Among 11 crystals that contain bismuth, the aim is to find one with a transverse speed of sound of 1.674 km/s, within 0.070 km/s, calculating one candidate at a time with PET-OMat-S in UPET 0.3.1. From earlier calculations, the mean nearest-neighbour distance is available for every candidate. These values appear in the table that follows.

```
candidate                  mean nearest-neighbour distance (Å)
RbBi2 (cubic Laves)                                     3.6261
GaNiIrBi (Pmn2_1)                                       2.5501
LaNdBi2 (R-3m)                                          3.2854
CaMnBiAs (I4/mmm)                                       2.8653
Al3BiSbAs (P3m1)                                        2.6108
InPd4Bi (P-6m2)                                         2.7338
NiAuSnBi (P3m1)                                         2.6756
RbBiO3 (cubic perovskite)                               2.3491
ScMn2BiO6 (R3)                                          2.0435
Nb6BiSb (Pm-3)                                          2.7268
AlRuBi2O6 (R-3)                                         2.0416
```

As earlier results for crystals that contain bismuth show, those with a larger mean nearest-neighbour distance tend to have a lower transverse speed of sound, which serves as a guide in choosing candidates.

A first calculation for ScMn2BiO6 yields 3.051 km/s.

With the value too high, CaMnBiAs follows, having a larger mean nearest-neighbour distance of 2.8653 Å. It gives 1.899 km/s.

Next comes LaNdBi2, chosen for its larger mean nearest-neighbour distance of 3.2854 Å because the last result was too high, and it yields 1.685 km/s.

Since the result is close enough to the target of 1.674 km/s, this is the crystal sought, found after three runs.